Which biaxial strain in the (0001) plane gives GaN (wurtzite) a volume per atom of 11.710 Å³, within 0.020 Å³, is determined here by calculations with Stillinger-Weber in LAMMPS. Runs could be performed at -1.5, -0.75, 0, +0.75 and +1.5 % and at no other settings.

The first run, at 0 %, gives 11.483 Å³. Here the value was too low, and stretching a crystal usually gives it more volume. The next setting chosen on that basis was +1.5 %, giving 11.712 Å³. So +1.5 % is the answer, with a value of 11.712 Å³, found after two runs.